# Which pressure gives Sn3PbTe4 (Pm-3m) the wanted lattice parameter a

The aim was to find the pressure at which the lattice parameter a of Sn3PbTe4 (Pm-3m) reached 6.2680 Å, within 0.0100 Å. Calculations with r2SCAN in GPAW 26.7.0 were used. Runs were possible only at 0, 1.5, 3 and 6 GPa.

At 1.5 GPa, the first run gave 6.3336 Å. It is known that pressure usually shortens the lattice parameters. Because the current value was too high, 3 GPa was chosen next. It gave 6.2682 Å. As this lay within the tolerance, the search stopped here, having used two runs.